Runs with PBEsol in the unnamed plane-wave code were carried out on SiC (R3m) to find the strain along [0001] under uniaxial stress that gives a mean nearest-neighbour distance of 1.8887 Å, within 0.0005 Å. The choice of setting is confined to 0, +1.5, +3 and +4.5 %, as runs cannot be performed anywhere else.

A first run was made at +4.5 %, giving 1.8949 Å. Because stretching a crystal usually moves its atoms apart, a value that is too high indicates on which side the next setting should lie. The run is therefore made with +1.5 %. It gives 1.8884 Å. This agrees with the target of 1.8887 Å within the tolerance. The search is therefore completed, after two runs. From interpolation between the runs, exactly 1.8887 Å is estimated to occur at about +1.64 %.